To locate the strain along [010] under uniaxial stress giving a mean nearest-neighbour distance of 2.099 Å (within 0.001 Å) for ZrO2 (P2_1/c), a series of rigid-ion Morse calculations was run in LAMMPS 22 Jul 2025. The grid of settings comprised -1.5, -0.75, 0, +0.75 and +1.5 % only.

At 0 %, the initial calculation yielded 2.110 Å. Because stretching a crystal usually moves its atoms apart, and the result up to that point was too high, −1.5 % was chosen next. It gave 2.099 Å. The result met the target of 2.099 Å within the tolerance, so no further runs were made.